**Finding a crystal with a target Young's modulus among crystals of three elements**

We want to find which of 12 crystals of three elements has a Young's modulus of 100 GPa, within 6 GPa. We calculate the Young's modulus for one candidate at a time with SevenNet-l3i5 in SevenNet. Earlier calculations give the mean nearest-neighbour distance of each candidate, as listed below.

```
candidate            mean nearest-neighbour distance (Å)
Ge4Sn5Pb (R3m)                                      2.69
Ta3Al3C5 (P6_3/mmc)                                 2.09
Cs2CdF4 (I4/mmm)                                    2.48
BaCa2F6 (P-3m1)                                     2.39
Mg3Se2S (Imm2)                                      2.51
TiWO4 (Pc)                                          1.97
CsB3C5 (Amm2)                                       1.67
Li2SiO3 (Cmc2_1)                                    1.74
Na2AlIn (F-43m)                                     3.13
CoPtSi4 (P4/mmm)                                    2.34
TiNbO4 (Imm2)                                       1.91
MnNiP2 (P-3m1)                                      2.32
```

Among crystals of three elements, a larger mean nearest-neighbour distance mostly goes with a lower Young's modulus, according to earlier results. This guides which candidate I pick next.

The search opens with Ta3Al3C5, which gives 218 GPa. To bring the result down, we look for a crystal with a larger mean nearest-neighbour distance. Na2AlIn, at 3.13 Å, gives 23 GPa. Drawing a straight line through the last two points, we find the target at a mean nearest-neighbour distance of roughly 2.72 Å. We choose Ge4Sn5Pb, whose mean nearest-neighbour distance of 2.69 Å lies closest, and obtain 27 GPa. Because the result is too low, we move to a smaller mean nearest-neighbour distance and choose MnNiP2 (2.32 Å). Its result is 118 GPa. We fit a straight line to the last two results and obtain a mean nearest-neighbour distance of about 2.39 Å for the target. The closest remaining candidate, BaCa2F6 with 2.39 Å, gives 71 GPa. This is below the target, so we pick a crystal with a smaller mean nearest-neighbour distance next: CoPtSi4, with a mean nearest-neighbour distance of 2.34 Å. It gives 99 GPa. The search stops here, after six runs, because this crystal meets the target closely enough.